Which of 8 crystals of space group Pmmn has a formation energy of −0.0999 eV/atom within 0.0200 eV/atom? Candidates calculated in turn with PET-OMAD-S using UPET 0.3.1.

Listed below: candidates and mean atomic mass (known beforehand).

```
candidate	mean atomic mass (u)
Nb2CN	53.0
Mg2CdWTe6	111.0
Nb3CN2	53.1
ZrTiGe2	71.1
ScGaN2	35.7
Zr3HfSi4	70.6
Al2RuN3	32.8
HfNb3Si4	71.2
```

The choice of candidates relies on earlier results for crystals of space group Pmmn, in which a higher mean atomic mass has mostly come with a higher formation energy. Began with HfNb3Si4, which gives −0.4512 eV/atom. This is too low, so the next candidate has a higher mean atomic mass: Mg2CdWTe6, with 111.0 u. It gives −0.0872 eV/atom. Accepted as the crystal looked for. Total: two runs.